Goal: which of 14 crystals of space group P3m1 has a minimum direct gap of 0.5 eV, within 0.1 eV? Minimum direct gap calculated one candidate at a time, with LDA in FLEUR. Before these runs, all structures were relaxed with PBEsol. Each candidate's mean atomic mass is already available. Here it is.

```json
[
  {"candidate": "AlInP2", "mean atomic mass (u)": 50.9},
  {"candidate": "Al2SbP", "mean atomic mass (u)": 51.7},
  {"candidate": "Al2BSbP2", "mean atomic mass (u)": 41.4},
  {"candidate": "YGaN2", "mean atomic mass (u)": 46.7},
  {"candidate": "YScO3", "mean atomic mass (u)": 36.4},
  {"candidate": "InBN2", "mean atomic mass (u)": 38.4},
  {"candidate": "SiC", "mean atomic mass (u)": 20.0},
  {"candidate": "Al2InN3", "mean atomic mass (u)": 35.1},
  {"candidate": "GaBN2", "mean atomic mass (u)": 27.1},
  {"candidate": "CdSiCS", "mean atomic mass (u)": 46.1},
  {"candidate": "YGaInN3", "mean atomic mass (u)": 52.6},
  {"candidate": "Mg3HgTe3S", "mean atomic mass (u)": 86.0},
  {"candidate": "B2AsP", "mean atomic mass (u)": 31.9},
  {"candidate": "AlBN2", "mean atomic mass (u)": 16.5}
]
```

For crystals of space group P3m1, a higher mean atomic mass mostly goes with a smaller minimum direct gap. That is from earlier results. We use it to pick the next candidate.

Started with B2AsP. Got 2.4 eV.

The value is too high. With a higher mean atomic mass of 52.6 u, YGaInN3 is next and gives 1.4 eV.

Over target, so higher mean atomic mass next. Candidate Mg3HgTe3S, mean atomic mass 86.0 u. Result: 0.5 eV.

This crystal is the one we wanted. Search done after three runs.